We seek, among 12 crystals that contain magnesium, one whose maximum zone-centre phonon frequency without LO shift is 461.0 cm⁻¹ within 30.0 cm⁻¹, calculating the maximum zone-centre phonon frequency without LO shift of one candidate at a time with PBE in the unnamed code.

The volume per atom of each candidate is known from earlier calculations:

| candidate | structure | volume per atom (Å³) |
|---|---|---|
| MgHgS2 | P4/mmm | 20.0 |
| CaMgNb2P4 | P4/mmm | 18.0 |
| Mg2TeSe | P-6m2 | 23.8 |
| MgSiN2 | P3m1 | 11.1 |
| Mg4Zn3O7 | C2/m | 9.9 |
| Mg3Zn3N4 | P2/m | 12.4 |
| MgZn3Se2S2 | P3m1 | 22.6 |
| Mg4As2O9 | P-3c1 | 10.2 |
| Mg3ZnIn2 | P-62m | 22.5 |
| MgSnB2O6 | R-3 | 9.9 |
| La2MgCdAg4 | P4/mmm | 24.0 |
| MgSnPb4Te6 | P-3m1 | 33.5 |

Among crystals that contain magnesium, a larger volume per atom has mostly gone with a lower maximum zone-centre phonon frequency without LO shift in earlier results. The choice of candidate follows this trend. First, MgSnPb4Te6. Result: 191.0 cm⁻¹. Too low. Next candidate, smaller in volume per atom: Mg2TeSe (23.8 Å³), with 328.5 cm⁻¹. A straight line through the last two results puts the target at a volume per atom of about 14.5 Å³. Nearest among those left: Mg3Zn3N4 (12.4 Å³), which gives 678.2 cm⁻¹. Linear estimate from the last two results: volume per atom about 19.5 Å³. Closest remaining candidate: MgHgS2, at 20.0 Å³. Result: 253.2 cm⁻¹. Estimate (straight line, last two results): volume per atom of 16.3 Å³. Remaining candidate closest to it: CaMgNb2P4, 18.0 Å³. Result: 445.1 cm⁻¹. The target is 461.0 cm⁻¹, and this crystal meets it. Total: five runs.